# Tuning the mean nearest-neighbour distance of SiGeSn2O8 (Cmmm) by biaxial strain in the (001) plane

The question is which biaxial strain in the (001) plane brings the mean nearest-neighbour distance of SiGeSn2O8 (Cmmm) to 1.8940 Å, within 0.0020 Å. It is answered with MACE-MPA-0 in MACE. The data set covers 0, +1.5, +3 and +4.5 % and no other settings.

The first run, at 0 %, gives 1.8802 Å. The current value is too low. The next setting is +1.5 %, because stretching a crystal usually moves its atoms apart. The result is 1.8939 Å. The result is within the tolerance, so no further run is needed.